At which strain along [001] under uniaxial stress does the transverse strain of TiVO4 (Cmmm) come to -0.16 %, within 0.03 %? We settle this by calculations with PBEsol in VASP. Calculations are available only at the following settings: -1, -0.5, +0.5 and +1 %.

We begin at -0.5 % and obtain 0.16 %.

With the result too high, we can rely on a simple physical fact: a crystal that is stretched in one direction usually shrinks across it. The setting that this suggests next is +1 %, and it gives -0.32 %.

From a linear estimate based on the last two runs, the target should be reached near +0.50 %. The closest setting we can use is +0.5 %, and it yields -0.16 %.

That is close enough to the target of -0.16 %, and the search stops.

Each run mentioned above appears in the table that follows, listed in the sequence in which it was made.

\begin{tabular}{lr}
\hline
strain (\%) & transverse strain (\%) \\
\hline
-0.5 & 0.16 \\
1 & -0.32 \\
0.5 & -0.16 \\
\hline
\end{tabular}